Picking one of the films with (110) faces that contain carbon by its surface energy

Among 11 films with (110) faces that contain carbon, which one has a surface energy close to 1.35 J/m²? We accept anything within 0.03 J/m². Each run is a PBEsol calculation in GPAW. We start from what earlier calculations give us. That is the mean nearest-neighbour distance of every candidate, listed below.

```
candidate      crystal structure    film  mean nearest-neighbour distance (Å)
Mo6C5(110)                  C2/m  13.2 Å                               2.0407
NaC(110)                I4_1/acd   9.5 Å                               1.8891
TaNb2CN2(110)               I4mm   6.6 Å                               2.1178
NbC(110)             zinc blende   6.8 Å                               2.0185
Si2GeC(110)               Pmn2_1   9.2 Å                               2.0061
HfTiC2(110)               P4/mmm   4.5 Å                               2.1312
TaVC2(110)                P4/mmm   8.6 Å                               2.0636
TaC(110)               rock salt   7.9 Å                               2.1430
Si3GeC2(110)              C222_1  13.6 Å                               2.0025
Si3C(110)                   Imm2  16.1 Å                               1.8963
TiTaC2(110)               P4/mmm   8.8 Å                               2.1200
```

We can lean on earlier results for films with (110) faces that contain carbon. In those, the surface energy is mostly higher where the mean nearest-neighbour distance is larger. So we pick candidates with that in mind.

1. Take Mo6C5(110) first. It gives 2.12 J/m².
2. Too high. We move to Si3GeC2(110), whose mean nearest-neighbour distance is smaller at 2.0025 Å. That gives 1.37 J/m².

This meets 1.35 J/m² within the tolerance. So the search has found its crystal.